Search over biaxial strain in the (001) plane for NiGe (Pnma). Goal: volume per atom 13.91 Å³ ± 0.02 Å³. Each run uses MACE-MPA-0 in MACE. The available settings are limited to -2, -1, 0, +1 and +2 %.

At 0 % the result is 13.72 Å³.

Current result: too low. Because stretching a crystal usually gives it more volume, the search moves to +1 %. Result: 13.82 Å³.

A straight line through the last two runs reaches the target at about +1.9 %. The nearest available setting, +2 %, gives 13.92 Å³.

This is within tolerance. The search ends.